### Finding a crystal with a set band gap among crystals that contain carbon

The question is which of 13 crystals that contain carbon has a band gap of 1.27 eV, within 0.10 eV. I answer it by calculating the candidates one after another with RPBE in ABINIT 10.8.3. The starting point was a set of structures relaxed earlier with PBE.

The following table lists the known mean atomic mass for each candidate.

```json
[
  {"candidate": "ZrSi7C8 (P3m1)", "mean atomic mass (u)": 23.99},
  {"candidate": "SiC (P3m1)", "mean atomic mass (u)": 20.05},
  {"candidate": "VGaC2 (P6_3mc)", "mean atomic mass (u)": 36.17},
  {"candidate": "Si7GeC8 (P3m1)", "mean atomic mass (u)": 22.83},
  {"candidate": "Nb2AlC (P6_3/mmc)", "mean atomic mass (u)": 56.20},
  {"candidate": "Zr3Si5C8 (P3m1)", "mean atomic mass (u)": 31.89},
  {"candidate": "Si4SnC5 (I-4m2)", "mean atomic mass (u)": 29.11},
  {"candidate": "GeC2O6 (C2)", "mean atomic mass (u)": 21.41},
  {"candidate": "Si3C2 (Imm2)", "mean atomic mass (u)": 21.66},
  {"candidate": "Ge3C (P-4m2)", "mean atomic mass (u)": 57.48},
  {"candidate": "Si7SnC8 (P3m1)", "mean atomic mass (u)": 25.71},
  {"candidate": "HfSi7C8 (P3m1)", "mean atomic mass (u)": 29.45},
  {"candidate": "MgCdC2O6 (R-3)", "mean atomic mass (u)": 25.67}
]
```

To choose the next candidate, I relied on earlier results for crystals that contain carbon: in these, a higher mean atomic mass mostly comes with a smaller band gap.

The first candidate is Si7GeC8, with a band gap of 1.88 eV. Above target, so the next candidate is Si4SnC5, with a higher mean atomic mass of 29.11 u. It gives 1.21 eV. This crystal meets the target of 1.27 eV, and I stopped the search here.